## Finding the pressure that gives Cd (hcp) the wanted maximum zone-centre phonon frequency without LO shift

My target is a maximum zone-centre phonon frequency without LO shift of 133 cm⁻¹ for Cd (hcp), with a tolerance of 2 cm⁻¹. I vary the pressure and calculate each setting with r2SCAN in VASP 6.6.1. Runs are possible only at 0, 1.5, 3 and 4.5 GPa, so the answer has to come from these settings.

My first calculation was at 0 GPa. The result is 91 cm⁻¹. First run: extreme setting, value too low. Remaining settings lie on one side. Run at 1.5 GPa gives 115 cm⁻¹.

From a straight line through the two most recent points, the target should be near 2.6 GPa. Running at 3 GPa, the closest available setting, gives 125 cm⁻¹. Fitting a line to the last two runs puts the target at about 4.2 GPa, so I went to 4.5 GPa as the nearest setting. It gives 132 cm⁻¹. That is close enough to the target of 133 cm⁻¹, and the search ends here.